### Finding a target band gap among crystals that contain fluorine

Finding which of the 9 crystals that contain fluorine has a band gap of 6.921 eV, within 0.200 eV, meant calculating the candidates one after the other, which I did with LDA in FLEUR. Before these calculations, the structures were relaxed with r2SCAN.

I started from the known mean atomic mass of each candidate, listed in the table below.

| candidate | structure | mean atomic mass (u) |
|---|---|---|
| MgF2 | P4_2/mnm | 20.77 |
| BaSnF6 | R-3 | 46.25 |
| CsBr2F | P4/mmm | 77.93 |
| BaBrF | P4/nmm | 78.74 |
| CuSnPF | P4/mmm | 58.06 |
| Sr2OF2 | Cmmm | 45.85 |
| KF | rock salt | 29.05 |
| CsF | rock salt | 75.95 |
| CuBiF4 | R-3m | 58.09 |

The choice was guided by earlier results for crystals that contain fluorine, where those with a higher mean atomic mass mostly have a smaller band gap.

To begin with I took KF, which gave 5.872 eV.

That is too low, so next I took a crystal with a lower mean atomic mass: MgF2, whose mean atomic mass is 20.77 u. It gave 6.783 eV.

That matches 6.921 eV, so this crystal is the one the search was after.